# The mean nearest-neighbour distance of Cs2LiBiBr6 (Fm-3m) as a function of strain along [111] under uniaxial stress

The target is a mean nearest-neighbour distance of 3.0039 Å for Cs2LiBiBr6 (Fm-3m), within 0.0005 Å. We calculate with PBE+D3 in SIESTA 5.4.2 to locate the strain along [111] under uniaxial stress that gives it. Runs are available at -1, -0.5, 0, +0.5 and +1 % and at no other setting.

We start at 0 % and obtain 3.0028 Å. The value so far is too low. Since stretching a crystal usually moves its atoms apart, the search moves to +1 %, which gives 3.0056 Å. The last two runs define a straight line that hits the target at about +0.39 %. We calculate at the nearest available setting, +0.5 %, which gives 3.0041 Å. With this the search reaches 3.0039 Å within the tolerance and stops.